**Search of crystals that contain molybdenum for a wanted Debye temperature**

For 13 crystals that contain molybdenum, the aim was to find one with a Debye temperature of 441 K, within 10 K. The Debye temperature was obtained one candidate at a time, with PET-OMat-S in UPET 0.3.1.

From earlier calculations, the following values of mean nearest-neighbour distance are available for the candidates:

```
candidate  structure  mean nearest-neighbour distance (Å)
NiMoO4          Cmcm                                 1.82
Ti2MoN3         Immm                                 2.11
VCo2Ni2Mo         C2                                 2.52
RuMo          P4/mmm                                 2.74
TaWMoP3         Amm2                                 2.48
WMo7N8          C2/m                                 2.17
NbMoN           P3m1                                 2.13
NbMo          P4/nmm                                 2.78
WMo        CsCl type                                 2.75
Rb4MoSe3S        R3m                                 2.86
TaW2Mo          Cmm2                                 2.74
Ta2Mo3          R-3m                                 2.75
TiMoN2            Cc                                 2.13
```

For crystals that contain molybdenum, a larger mean nearest-neighbour distance has been found in earlier results to go mostly with a lower Debye temperature. The choice was guided by this.

1. First, RuMo was calculated, with a result of 415 K.
2. To bring the result up, VCo2Ni2Mo was taken next, as its mean nearest-neighbour distance of 2.52 Å is smaller. It gave 443 K.

This agrees with the target of 441 K within the tolerance, and the search was concluded with this crystal. In total, two runs were made.